## Which of the crystals of space group Imm2 has the wanted minimum direct gap

This section searches 12 crystals of space group Imm2 for one with a minimum direct gap of 1.509 eV. A deviation of 0.060 eV is allowed. Each candidate is calculated separately with r2SCAN+rVV10 in VASP. The structures used here come from an earlier relaxation with PBE.

For all candidates, the mean atomic mass is already available. The following table lists it.

| candidate | mean atomic mass (u) |
|---|---|
| AlGa2P2N | 40 |
| Al3SbAsP | 51 |
| Cd2HgTe3 | 135 |
| YAlInN3 | 45 |
| AlGa2Sb2As | 81 |
| Ge2N2O | 38 |
| Ga3SbAs2 | 80 |
| Ga3SbAsP | 73 |
| Zn2HgTe3 | 119 |
| Mg2HgTe3 | 105 |
| YAlGaN3 | 38 |
| YGaInN3 | 53 |

Among crystals of space group Imm2, a higher mean atomic mass mostly goes with a smaller minimum direct gap. This is known from earlier results. It helps us choose the next candidate.

I started with YAlGaN3. The calculation gives 1.843 eV. Since the value is too high, the search moves to a higher mean atomic mass. The next candidate is Al3SbAsP, with 51 u. It gives 1.474 eV. This crystal meets the target. No further candidates need to be checked.